At what pressure does the band gap of HCl (I4mm) come to 5.4 eV, within 0.1 eV? Calculations with r2SCAN in GPAW answer this. All structures are those obtained by prior relaxation with r2SCAN+D3(BJ). Results are available solely for 0, 1, 2, 3 and 4 GPa.

Initially, at 4 GPa, the value is 4.9 eV. Since the result at the extreme setting was already too low, the search continues on the one remaining side with 3 GPa, which gives 5.1 eV.

Continuing in the same direction to 2 GPa gives 5.3 eV. This is within the tolerance of the target, and the search ends.

The following table lists all runs in chronological order.

| pressure (GPa) | band gap (eV) |
|---|---|
| 4 | 4.9 |
| 3 | 5.1 |
| 2 | 5.3 |